Finding a chosen density among crystals that contain platinum

Target: a density of 8.77 g/cm³, within 0.40 g/cm³, for one of 14 crystals that contain platinum. Calculations are done one at a time with MACE-MPA-0 in MACE.

Candidates with their known mean atomic mass:

| candidate | structure | mean atomic mass (u) |
|---|---|---|
| MnCoPt6 | R-3m | 160.54 |
| Ni6PdPtSi8 | Pm | 54.90 |
| Ni4Pt | C2/m | 85.97 |
| PdPtS2 | P-3m1 | 91.41 |
| VPt | CsCl type | 123.01 |
| Pt4SbAs7 | R3 | 118.88 |
| Al8CuPtIr2 | C222 | 71.58 |
| MnFePdPt | Pmmm | 103.07 |
| Fe3Ni4Pt | I4/mmm | 74.67 |
| NiPd2PtSi4 | P4mm | 72.37 |
| AuPdPt2 | Pmm2 | 173.39 |
| NiPt7Si5Ge3 | Pm | 111.41 |
| NiPt3 | C2/c | 160.98 |
| Pt4GePb | P-6m2 | 176.69 |

Earlier results for crystals that contain platinum show that those with a higher mean atomic mass mostly have a higher density. This guides the choice. For Ni6PdPtSi8, taken first, the density is 7.09 g/cm³. The result is below target. Next comes NiPd2PtSi4, whose mean atomic mass is higher at 72.37 u, and it gives 8.79 g/cm³. Close enough to 8.77 g/cm³, so this crystal is the answer. Stopped after two runs.